The goal here is to find, among 11 crystals that contain calcium, a crystal with a mean nearest-neighbour distance of 2.257 Å, within 0.020 Å. Each candidate is calculated separately with PBEsol in VASP.

The following table shows the known mean atomic mass of each candidate.

```
candidate	mean atomic mass (u)
CaCuO2 (P4/mmm)	34
CaAl2Si2 (P-3m1)	30
SrCa2Te3 (P-3m1)	92
CaBAs (C2/m)	42
Ca3Mn2O7 (Cmcm)	29
CaInTlN2 (Cm)	77
CaRuO3 (I4/mcm)	38
SrCaF4 (Fd-3m)	34
CaZrB4C4 (P4/m)	22
Ca2Cu3O5 (Immm)	35
Ca6SbPN2 (P4/mmm)	42
```

Earlier results for crystals that contain calcium show that those with a higher mean atomic mass mostly have a larger mean nearest-neighbour distance. We use this to guide the choice of the next candidate.

First, we calculate Ca3Mn2O7. The result is 1.981 Å. Too low. The next choice is CaBAs, with a higher mean atomic mass of 42 u, and it yields 2.263 Å. This crystal is the one we were looking for, so the search ends after two runs.